Search over pressure for the wanted lattice parameter c of FeRuSb2O6 (C2/m)

This part of the work searches over pressure for FeRuSb2O6 (C2/m) until its lattice parameter c matches 7.95 Å to within 0.03 Å, using PBE calculations in VASP. Runs are only possible at 0, 5, 10 and 20 GPa.

At 20 GPa, the starting point, the result is 7.49 Å. Our current value is too low, and pressure usually shortens the lattice parameters. That tells us which side to search, so the next setting was 5 GPa, giving 7.97 Å. This is close enough to the target of 7.95 Å, and we stop after two runs.